## Finding the pressure that gives Pb2TeSe (R-3m) the right minimum optical phonon frequency

The question is which pressure gives Pb2TeSe (R-3m) a minimum optical phonon frequency of 60.8 cm⁻¹, within a tolerance of 0.9 cm⁻¹. Each step is a calculation with AM05, carried out in SIESTA 5.4.2. Runs are available at 0, 0.5, 1 and 2 GPa and at no other settings.

A first calculation at 0 GPa yields 43.8 cm⁻¹.

Since the opening run was already at an extreme setting and fell short, the search could only move in one direction from there. It turned next to 0.5 GPa, which yields 49.2 cm⁻¹.

On a linear estimate, the target lies at about 1.57 GPa. The nearest setting that can be used is 2 GPa, and it gives 61.0 cm⁻¹.

This is within the tolerance of the target value, so no further runs are needed.

The following table brings all of the runs together, keeping the order in which they were done.

| pressure (GPa) | min. optical phonon at Γ (cm⁻¹) |
|---|---|
| 0 | 43.8 |
| 0.5 | 49.2 |
| 2 | 61.0 |